# Finding the strain along [1-100] under uniaxial stress at which Al2O3 (R-3c) reaches a target minimum direct gap

The goal is a minimum direct gap of 5.51 eV for Al2O3 (R-3c), within 0.03 eV, by adjusting the strain along [1-100] under uniaxial stress. The runs below were done with PBEsol in VASP 6.6.1. The set of settings is fixed at 0, +1.5, +3 and +4.5 %, and runs outside that set are not possible.

A first run at 0 % comes out at 6.03 eV. The first run used a setting at one end of the range, and its value came out too high. That leaves only the settings on one side, so the next run uses +3 %. It gives 5.69 eV.

Fitting a straight line to the last two runs gives roughly +4.6 %. Taking the nearest available setting, +4.5 %, the result is 5.52 eV. That is within tolerance of the target, so the search stops here.